To identify a crystal with a work function of 5.002 eV (tolerance 0.060 eV) among 12 films that contain silicon, candidates were calculated sequentially with PBE in the unnamed plane-wave code.

Values of mean nearest-neighbour distance for each candidate, from earlier calculations, are listed below.

| candidate | crystal structure | film | mean nearest-neighbour distance (Å) |
|---|---|---|---|
| TiNbSiGe(010) | Cm | 5.4 Å | 2.50 |
| SiSnC2(10-10) | P6_3mc | 14.5 Å | 1.94 |
| NiPtSi(11-20) | P3m1 | 5.8 Å | 2.32 |
| TaCo3Ir3Si3Ge2(100) | – | 14 Å, Ta at the surface | 2.39 |
| NiPdSi2(100) | Pmn2_1 | 10.1 Å | 2.32 |
| PdPtSiGe(010) | Pmc2_1 | 12.3 Å | 2.43 |
| HfTiSi2(110) | P2_1/m | 9.0 Å | 2.51 |
| ZrWSi2(010) | Pmc2_1 | 20.0 Å | 2.53 |
| CoCuSi4(11-20) | R-3m | 7.8 Å | 2.33 |
| LaIrSi3(100) | I4mm | 6.4 Å | 2.54 |
| IrSi(100) | Pnma | 8.4 Å | 2.39 |
| TiMo2Si6(001) | C222 | 19.5 Å | 2.52 |

The selection uses a trend from earlier results for films that contain silicon: where the mean nearest-neighbour distance is larger, the work function is mostly smaller.

First run: HfTiSi2(110), with a work function of 3.360 eV. Too low. Moving to a smaller mean nearest-neighbour distance, the next run is SiSnC2(10-10) (mean nearest-neighbour distance 1.94 Å), with a result of 4.985 eV. The result matches the target, which identifies this crystal as the one sought and ends the search.